In this example, runs with PBE in VASP are made at different settings of pressure until the density of Nb3RuCN2 (I4mm) lies within 0.009 g/cm³ of 8.516 g/cm³. For this question, the available settings are 0, 2, 4 and 6 GPa only.

Starting at 0 GPa, the calculation gives 8.398 g/cm³.

The value so far is too low. Since pressure raises the density, the next setting is 4 GPa, which gives 8.518 g/cm³.

The target is reached within the tolerance after two runs, and the search ends here.